Matching a target volume per atom within a set of crystals that contain palladium

Here the aim was a volume per atom of 13.750 Å³, within 0.400 Å³, among 10 crystals that contain palladium. Each candidate was calculated in turn at the PET-OMat-S level in UPET.

The table below lists the known mean atomic mass of each candidate.

```
candidate      structure  mean atomic mass (u)
PdPtTe2             Pmmm                   139
Fe2PdPtB2           Fmm2                    72
In4CuPd             I422                   105
Fe2CoPd5          P4/mmm                    88
Ti2Pd             I4/mmm                    67
PdPtSiGe          Pmn2_1                   101
MnFeNi9Pd           P4mm                    62
Pd7Sb              Fm-3m                   108
CoNi2PdSi2Ge2         Pm                    61
Co6PdRu             Pmm2                    70
```

The choice of the next candidate was based on earlier results for crystals that contain palladium, in which a higher mean atomic mass mostly accompanies a larger volume per atom.

With PdPtSiGe as the first candidate, the volume per atom is 15.991 Å³.

With the value above the target, we turned to Fe2CoPd5, whose mean atomic mass is lower at 88 u, giving 14.105 Å³.

No other candidates were needed, because this crystal meets the target of 13.750 Å³ within the tolerance.